Screening crystals that contain germanium for a chosen net spin moment per atom

Goal: among 11 crystals that contain germanium, find one whose net spin moment per atom is 1.9 μB within 0.1 μB. Calculations use LAK in VASP, one crystal at a time. All crystal structures had been relaxed with PBEsol before these calculations.

For each candidate, the density of states near the Fermi level is known from earlier calculations:

| candidate | structure | DOS within 0.2 eV of the Fermi level (states/eV per atom) |
|---|---|---|
| Co2Ni2SiGe | P3m1 | 0.5 |
| AlFe3Ge | Pm-3m | 0.8 |
| MnFeGe | P6_3/mmc | 1.0 |
| Ti3Co3SiGe2 | P-62m | 0.5 |
| MnCoRu2Ge2 | P3m1 | 0.4 |
| MnFe2CoGe2 | P3m1 | 0.5 |
| Co4PtGe | P-6m2 | 0.9 |
| VGeSnC | P3m1 | 0.4 |
| Co2Ru2Si3Ge | Pm | 0.4 |
| VNiSiGe | Pmn2_1 | 0.3 |
| Co4NiGe | P-6m2 | 0.9 |

We use a trend from earlier results for crystals that contain germanium: where the density of states near the Fermi level is higher, the net spin moment per atom is mostly larger. The search begins with MnFe2CoGe2. The result is 1.3 μB. That falls short. A higher density of states near the Fermi level should help, so we take AlFe3Ge with 0.8 states/eV per atom. It yields 1.3 μB. The value is below the target. We move to a higher density of states near the Fermi level and try MnFeGe (1.0 states/eV per atom), which gives 1.8 μB. That matches 1.9 μB. The search ends after three runs.